Search over pressure for a set minimum direct gap of ZnSnO2 (P4mm)

The question is which pressure brings the minimum direct gap of ZnSnO2 (P4mm) to 1.80 eV, within 0.02 eV. Calculations with PBE+D3(BJ) in Quantum ESPRESSO answer it. The set of possible settings is limited to 0, 1, 2 and 4 GPa.

The search starts at 1 GPa. The result is 1.66 eV. This undershoots the target. A second setting, 4 GPa, tests the direction. The result is 1.38 eV. Fitting a straight line to the last two points puts the target at about -0.5 GPa. The run at 0 GPa, the nearest option, gives 1.80 eV. This is close enough to 1.80 eV. The search is complete.

For reference, each run from the steps above is listed here in sequence.

```
pressure (GPa),minimum direct gap (eV)
1,1.66
4,1.38
0,1.80
```